The target is a band gap of 5.778 eV, with a tolerance of 0.200 eV. We compute candidates from 10 crystals of three elements one after the other, using HSE06 in VASP 6.6.1. The structures come from a prior relaxation with PBEsol. For each candidate we already know the mean atomic mass, given below:

```
candidate  structure  mean atomic mass (u)
Li2MgSn     P6_3/mmc                 39.22
Al4AsP3           Cm                 34.47
ScBSb2          P3m1                 74.82
ScGaO3           R3m                 32.54
ZnSiO3          Pnma                 28.29
ZrTiO4          C2/m                 33.85
ScV4N5        P4/mmm                 31.88
ZrGeO4          Cmmm                 37.98
ZrTiO4        Pmn2_1                 33.85
Ga3SbP2        I-4m2                 65.48
```

Among crystals of three elements, a higher mean atomic mass has mostly gone together with a smaller band gap in earlier results, and the search makes use of this.

The first candidate is ScBSb2, and its band gap comes out as 0.000 eV.

Since the result is too low, we go to a lower mean atomic mass: ScGaO3, at 32.54 u, gives 3.700 eV.

Too low. Next comes ZnSiO3, with a lower mean atomic mass of 28.29 u. We obtain 5.803 eV.

This crystal is the one the search looks for, and the search ends after three runs.